Selecting from crystals of four elements by density

We search 10 crystals of four elements for a density of 5.853 g/cm³ within 0.200 g/cm³, calculating each candidate separately with optB88-vdW in CP2K.

The following table gives the known mean atomic mass for all candidates.

```
candidate           mean atomic mass (u)
ZrHfBr3Cl5 (P1)                       69
RbLiTa2O6 (Pmm2)                      55
Sc2GeTe2Se2 (Imm2)                    82
Al3AsSeS2 (Cm)                        43
NbW3Te6Se2 (Pm)                      131
GeBi2Sb2Te7 (P3m1)                   136
Zr3TaSi2Ge2 (Pm)                      82
Si2GeSnC2 (Cm)                        45
Si3Ge5Pb3C (P3m1)                     90
Zn2SiGeP4 (I-4)                       44
```

For crystals of four elements, earlier results link a higher mean atomic mass to a higher density in most cases, and the choice of the next candidate follows this trend.

First, we calculate Sc2GeTe2Se2 and obtain 5.038 g/cm³. Since the value is too low, we move to a higher mean atomic mass and calculate Si3Ge5Pb3C (90 u), which yields 5.885 g/cm³. This crystal meets the target, and the search ends.